Target minimum optical phonon frequency in crystals of space group I-4m2 that contain silicon

Among 9 crystals of space group I-4m2 that contain silicon, the target is a minimum optical phonon frequency of 69.0 cm⁻¹ to within 2.0 cm⁻¹. Calculations use SevenNet-l3i5 in SevenNet 0.13.0 and treat one candidate at a time.

The candidates and their bulk moduli, as obtained in earlier calculations, are as follows.

| candidate | bulk modulus (GPa) |
|---|---|
| Si2Ge3Sn | 67.4 |
| LaTaSi2O8 | 171.6 |
| ZrNbSi2O8 | 207.7 |
| ScTaSi2O8 | 229.9 |
| YTaSi2O8 | 206.5 |
| Si2Sn3C | 63.4 |
| HfTiNiSi2 | 138.1 |
| Hf2SiSnO8 | 195.5 |
| Si2Ge3Pb | 67.2 |

Earlier results show a trend for crystals of space group I-4m2 that contain silicon. Those whose bulk modulus is higher mostly have a higher minimum optical phonon frequency, and this guides the selection. We start with Si2Ge3Pb: 59.6 cm⁻¹. Below target, so the search moves to HfTiNiSi2, with a higher bulk modulus (138.1 GPa), and obtains 69.0 cm⁻¹. This value matches the target of 69.0 cm⁻¹ within the tolerance, so the search ends with this crystal.